The aim was to find the biaxial strain in the (001) plane at which the mean nearest-neighbour distance of MnCl2 (R-3m) reached 2.542 Å, within 0.001 Å. This was answered with rev-vdW-DF2 calculations in VASP 6.6.1. Runs were possible only at the following settings: -1.2, 0, +1.2 and +2.4 %.

The search began at 0 %, which gave 2.522 Å.

Because stretching a crystal usually moves its atoms apart and the value so far was too low, the setting +2.4 % was tried next. It gave 2.542 Å.

The result fell within the tolerance, and no further runs were needed.